Target density of Li2Ni3SbO8 (R-3m) and the corresponding biaxial strain in the (0001) plane

This memo sets out a search for the biaxial strain in the (0001) plane giving Li2Ni3SbO8 (R-3m) a density of 5.12 g/cm³ within 0.02 g/cm³, using PBEsol calculations in VASP 6.6.1. Calculations can only be run at the following settings: 0, +1.5, +3 and +4.5 %.

The initial run was made at 0 % and gave 5.18 g/cm³.
It is known that stretching a crystal usually lowers its density. As the present value is too high, the next run uses +3 %, which returns 4.99 g/cm³.
A straight line through the last two runs suggests +0.9 %. The nearest setting that can be used is +1.5 %, giving 5.08 g/cm³.
The search ends without a match. Settings 0 % and +1.5 % are adjacent and bracket the target of 5.12 g/cm³, yet both fall outside tolerance. +1.5 % comes closest with 5.08 g/cm³, and linear interpolation places the target at roughly +0.9 %.